The task is to find, among 12 crystals that contain potassium, a crystal with a mean nearest-neighbour distance of 1.431 Å, to within 0.050 Å, calculating one candidate at a time with LDA in GPAW.

To guide the choice, this is the mean atomic mass of every candidate, already known:

```
candidate           mean atomic mass (u)
K2WGeF12 (Cmmm)                     35.2
KSnSb (P6_3mc)                      93.2
KScTi2O6 (Fm-3m)                    27.6
KLaNb2O6 (I-42m)                    46.0
K4I2BrCl (Cm)                       65.7
K5SeCl3 (P-62m)                     42.3
CsKWF6 (F-43m)                      52.2
KYAl8 (C2/m)                        34.4
RbKH4N2 (Pm)                        19.6
K4I2BrCl (P2_1/m)                   65.7
RbKPb2Cl6 (P4/mmm)                  75.2
KSnP (P6_3mc)                       62.9
```

Among earlier results for crystals that contain potassium, those with a higher mean atomic mass mostly have a larger mean nearest-neighbour distance, so that is what guides the choice here. The first candidate is KSnSb, with a mean nearest-neighbour distance of 3.057 Å. The result is too high, so a crystal with a lower mean atomic mass comes next: KYAl8, with a mean atomic mass of 34.4 u. It gives 2.696 Å. The value lies above the target. A crystal with a lower mean atomic mass should help, so RbKH4N2 (19.6 u) is next, giving 1.464 Å. That matches the target of 1.431 Å, so this is the crystal the search was after.